A wanted band gap among crystals of space group Cm

Question: which of 10 crystals of space group Cm reaches a band gap of 4.556 eV, within 0.100 eV? Candidates are taken one by one and calculated with B3LYP in VASP 6.6.1. The crystal structures were relaxed beforehand with PBEsol, a different method from the one used for these values.

Each candidate's mean atomic mass is known beforehand:

```json
[
  {"candidate": "ScAlGaInO6", "mean atomic mass (u)": 35},
  {"candidate": "ZrSn2Pb3O9", "mean atomic mass (u)": 73},
  {"candidate": "ZrHfSnPb3O9", "mean atomic mass (u)": 77},
  {"candidate": "Al3Ga2InSb6", "mean atomic mass (u)": 89},
  {"candidate": "ScAl3N4", "mean atomic mass (u)": 23},
  {"candidate": "ZrHfTi2O8", "mean atomic mass (u)": 41},
  {"candidate": "Sc2Al2GaSb5", "mean atomic mass (u)": 82},
  {"candidate": "Al3InN4", "mean atomic mass (u)": 31},
  {"candidate": "Sc2AlInN4", "mean atomic mass (u)": 36},
  {"candidate": "NbVO5", "mean atomic mass (u)": 32}
]
```

Among crystals of space group Cm, a higher mean atomic mass has mostly gone with a smaller band gap in earlier results. The search uses this to pick candidates.

1. We start with ZrSn2Pb3O9. Its band gap comes out as 4.720 eV.
2. Since the value lies above the target, we take Sc2Al2GaSb5, whose mean atomic mass is higher at 82 u. Its result is 1.808 eV.
3. Through the last two results a straight line suggests a mean atomic mass near 74 u. ZrHfSnPb3O9, at 77 u, is the nearest of the remaining candidates and gives 4.650 eV.

Since this lies within the tolerance, the search ends with this crystal.